The aim of this experiment is to find the pressure at which ZnCu (CsCl type) has a lattice parameter a of 2.861 Å, with a tolerance of 0.005 Å. The runs use PBEsol in Quantum ESPRESSO. We can perform runs at 0, 2.5, 5 and 10 GPa, but at no other settings.

A first calculation at 0 GPa returns 2.903 Å. The present result is too high, and pressure usually shortens the lattice parameters. This points to 2.5 GPa as the next setting. There the value comes out at 2.887 Å. The last two runs, joined by a straight line, point to roughly 6.6 GPa. The closest setting that can be used is 5 GPa, and it yields 2.873 Å. The last step was not yet far enough. The next setting, 10 GPa, lies beyond it and gives 2.847 Å. No available setting meets the target. The neighbouring settings 5 GPa and 10 GPa give results on either side of 2.861 Å, yet both fall outside the tolerance. Of the two, 5 GPa comes closest at 2.873 Å, and linear interpolation places the target at about 7.3 GPa.

Each run mentioned above appears once in the table below, in the order of execution.

| pressure (GPa) | a (Å) |
|---|---|
| 0 | 2.903 |
| 2.5 | 2.887 |
| 5 | 2.873 |
| 10 | 2.847 |